Finding the pressure that gives Si3GeSnC3 (P3m1) a target lattice parameter c

The aim is to find the pressure at which Si3GeSnC3 (P3m1) has a lattice parameter c of 12.859 Å (tolerance 0.050 Å). Calculations were run with GFN1-xTB in tblite. The available settings are limited to 0, 1.5, 3, 4.5 and 6 GPa.

Run 1 is at 0 GPa and gives 13.792 Å.

It is known that pressure usually shortens the lattice parameters. As the value at this point was too high, 1.5 GPa was chosen next and returned 13.618 Å.

The change was in the right sense but insufficient, so 4.5 GPa is tried, with a result of 13.391 Å.

Still short of the target, though heading the right way. Continuing to 6 GPa gives 12.842 Å.

As this is close enough to the target of 12.859 Å, no further runs were needed.

Between the runs, an interpolated estimate for exactly 12.859 Å is 5.95 GPa.